In this exercise we ask at which strain along [11-20] under uniaxial stress the volume per atom of GaInSb2 (P3m1) reaches 33.191 Å³, within 0.020 Å³. We answer the question with PET-OMat-S calculations in UPET. Only -1, 0, +1 and +2 % are available as settings for the runs, and any answer must be chosen from among them.

As a starting point we take +2 %, and the result is 33.660 Å³. Our current result is too high, and we know that stretching a crystal usually gives it more volume. This tells us which side of the range to search, and the next run, with +1 %, gives 33.504 Å³.

Fitting a straight line through the last two runs, we expect the target at about -1.0 %, so the next run is at -1 %, the nearest possible setting. It gives 33.183 Å³. Since the value now falls within the tolerance, no further runs are needed, and the search finishes after three runs.

The runs discussed so far are summarised below, in the sequence in which they were performed.

```
strain (%)	volume per atom (Å³)
2	33.660
1	33.504
-1	33.183
```